Target: an ionisation energy of 5.42 eV (tolerance 0.03 eV) for B2PN (P3m1), to be reached by adjusting the thickness of a film with (11-20) faces. Method PBE, code VASP 6.6.1. No settings other than 4.3, 5.8, 7.2 and 8.7 Å can be run.

At 7.2 Å, the result is 4.92 eV. Too low. To find the direction, a second run follows at 8.7 Å, giving 4.73 eV. The result moved further from the target, so the setting is changed the other way, to 5.8 Å. It gives 5.27 eV. Moving further the same way, to 4.3 Å, gives 5.41 eV. This matches the target within tolerance. Four runs in total.